Search among 15 crystals that contain arsenic for a Debye temperature of 465 K, within 10 K. Each Debye temperature is calculated separately, with LDA in CP2K.

We start from known values. Earlier calculations give the following mean nearest-neighbour distance for the candidates:

```
candidate      structure  mean nearest-neighbour distance (Å)
Y2VAsO8            I-4m2                                1.789
CdSnAs2            I-42d                                2.599
B4SbAsP2            Pmm2                                2.010
AlGa2As3            P3m1                                2.433
Al4As3P             Amm2                                2.398
Al2AsP            Pmn2_1                                2.371
Rb2BiAsO6          Fm-3m                                2.102
GaAlAs2              R3m                                2.449
Al4Sb3As            P3m1                                2.563
GaAs           NiAs type                                2.647
AlGaIn2Bi2As2       Pmm2                                2.586
AlGa2As2N           P3m1                                2.184
In4As3P            P-43m                                2.574
GaIn3SbAs3          Amm2                                2.585
Al2GaAs2P           P3m1                                2.393
```

Among crystals that contain arsenic, earlier results link the two properties. When the mean nearest-neighbour distance is larger, the Debye temperature is mostly lower. The choice follows this.

1. AlGa2As2N is calculated first. It gives 364 K.
2. The value falls short. The choice moves to a smaller mean nearest-neighbour distance: B4SbAsP2, at 2.010 Å. It gives 738 K.
3. The last two results define a straight line. It meets the target near a mean nearest-neighbour distance of 2.137 Å. Closest left: Rb2BiAsO6, at 2.102 Å, giving 467 K.

The tolerance is met, so this is the crystal we wanted.